Using r2SCAN in the unnamed plane-wave code, we look for the pressure that brings the lattice parameter c of Ga4AsP3 (Amm2) to 11.0016 Å, within 0.0100 Å. What we have to work with is a fixed set of settings, namely 0, 1.5, 3 and 6 GPa.

Our opening run at 6 GPa yields 10.7758 Å. What we have so far is too low. Physics helps here: pressure usually shortens the lattice parameters. Following that, the next setting is 1.5 GPa, and it gives 10.9397 Å. Following a straight line through the last two results lands us near −0.2 GPa. Running at the closest setting, 0 GPa, we get 11.0037 Å. That is close enough, and with three runs made the search is finished.